## Finding the share of Na replaced by Li at which Na2O (antifluorite) reaches a given volume per atom

Our task is to locate the share of Na replaced by Li that brings the volume per atom of Na2O (antifluorite) to 11.32 Å³, within 0.30 Å³, by means of PBEsol calculations in VASP. The search is restricted to the settings at which runs can be performed, namely 0, 25, 50, 87.5 and 100 %.

A first calculation at 0 % gives a value of 14.09 Å³. The first run was made at the extreme setting, and the value obtained is too high. Only settings on one side remain, so 25 % is taken next. It gives 12.83 Å³. Drawing a straight line through the two most recent points, we expect the target at roughly 55 %. The closest setting we can use is 50 %. It gives 11.42 Å³. This lies within the tolerance of the target, and the search ends here after three runs.